Going through crystals of four elements for one with the wanted band gap

Which of these 13 crystals of four elements has a band gap of 1.24 eV, give or take 0.20 eV? We work through them one by one with AM05 runs in Quantum ESPRESSO. All geometries had been relaxed with PBEsol before this step.

Here is the mean atomic mass for every candidate, known before the search:

```json
[
  {"candidate": "Sr2ZrNbO6 (P4/mmm)", "mean atomic mass (u)": 45.54},
  {"candidate": "Ba2ScTaO6 (Pmm2)", "mean atomic mass (u)": 59.66},
  {"candidate": "ScAl2GaN4 (P-42m)", "mean atomic mass (u)": 28.08},
  {"candidate": "La4Se3SO4 (Cm)", "mean atomic mass (u)": 74.05},
  {"candidate": "Al6PtRh4Ir (P4/mmm)", "mean atomic mass (u)": 80.07},
  {"candidate": "La2TiCoO6 (P4/mmm)", "mean atomic mass (u)": 48.06},
  {"candidate": "Ni3PdPt4Si8 (Pm)", "mean atomic mass (u)": 80.47},
  {"candidate": "Al3GaAs2P2 (Pm)", "mean atomic mass (u)": 45.31},
  {"candidate": "YScSi2O7 (C2/m)", "mean atomic mass (u)": 27.46},
  {"candidate": "TiNb2VSe8 (C2/m)", "mean atomic mass (u)": 76.37},
  {"candidate": "Sc2GaInO6 (R3)", "mean atomic mass (u)": 37.04},
  {"candidate": "Ba2TaBiO6 (Pmm2)", "mean atomic mass (u)": 76.06},
  {"candidate": "CaMgC2O6 (R-3)", "mean atomic mass (u)": 18.44}
]
```

In earlier results for crystals of four elements, those with a higher mean atomic mass mostly showed a smaller band gap. So we lean on the mean atomic mass when choosing.

1. First candidate: ScAl2GaN4, with a band gap of 2.94 eV.
2. Too high, so we chose La2TiCoO6, with a higher mean atomic mass of 48.06 u. It gives 0.00 eV.
3. From a straight line through the last two results, we'd want a mean atomic mass near 39.63 u. Sc2GaInO6 comes nearest (37.04 u) and gives 3.27 eV.
4. Drawing a straight line through the two latest points suggests a mean atomic mass near 43.88 u. So next is Al3GaAs2P2 (45.31 u): 1.29 eV.

That matches 1.24 eV within the tolerance, so this is our crystal.